The question here is which biaxial strain in the (0001) plane sets the minimum direct gap of SnS2 (CdI2 type) to 1.251 eV, within 0.030 eV, and we answer it with PBE+D3(BJ) calculations in SIESTA. Calculations are possible at -2.4, -1.6, -0.8 and 0 % and at no intermediate or further settings.

The first run, at -2.4 %, gives 1.830 eV. A first result above the target at the outermost setting leaves only one direction open. The search therefore turns to -0.8 % and finds 1.476 eV. A straight line through the last two runs reaches the target at about +0.22 %. The nearest available setting is 0 %, and it gives 1.262 eV. This is close enough to the target of 1.251 eV, which ends the search after three runs.